Among 10 crystals of space group P-3m1, a crystal with a maximum zone-centre phonon frequency without LO shift of 315.9 cm⁻¹, within 10.0 cm⁻¹, was sought. Candidates were calculated one after another with MACE-MPA-0 in MACE 0.3.16.

Values of the bulk modulus, taken from earlier calculations, were available for all candidates and are listed below.

```
candidate    bulk modulus (GPa)
LaCd2Ge2                  56.23
Zr2TiS6                   91.63
CdSnPb4Te6                39.19
Mn3Ga2Co6Si              181.46
In3Ir2                   118.92
Zr2SiN3                  242.55
CuPtSn2                   83.00
Sr2CaTe3                  34.25
ZrMoN2                   274.01
HfW2CN2                  252.19
```

Earlier results for crystals of space group P-3m1 had shown that those with a higher bulk modulus mostly had a higher maximum zone-centre phonon frequency without LO shift. This guided the choice of candidates.

First, LaCd2Ge2 was calculated, giving 134.2 cm⁻¹.

A result that low called for a higher bulk modulus. The next candidate, Mn3Ga2Co6Si, with a bulk modulus of 181.46 GPa, gave 313.8 cm⁻¹.

This crystal met the tolerance, and the search stopped after two runs.